Looking for an effective hole mass of 2.82 mₑ within 0.09 mₑ among 11 crystals of four elements, calculating one candidate at a time with AM05 in SIESTA 5.4.2.

Below is the band gap per candidate, as found in earlier calculations.

| candidate | structure | band gap (eV) |
|---|---|---|
| In2CdSiO6 | R-3 | 1.08 |
| Tl2BiAsCl8 | Immm | 1.26 |
| NaAl2AgTe4 | I-4 | 1.58 |
| Ba2NbAlO6 | Fm-3m | 2.97 |
| MgCd4HgS6 | Cm | 1.27 |
| LaY2ScO6 | R3 | 4.30 |
| Cs3TlPb4Br12 | Pm | 2.78 |
| SiGeSn2O8 | Cmm2 | 0.88 |
| Ba3SrTa2O9 | P-3m1 | 3.40 |
| Ti4GeSnO12 | C222 | 3.35 |
| Mg2GeSnO6 | R3 | 2.21 |

Earlier results for crystals of four elements show that those with a larger band gap mostly have a larger effective hole mass, which helps pick the next candidate. Run 1 is SiGeSn2O8, and the effective hole mass comes out as 1.56 mₑ. Too low, so we chose Cs3TlPb4Br12, with a larger band gap of 2.78 eV. It gives 2.86 mₑ. This is the crystal we were looking for, found after two runs.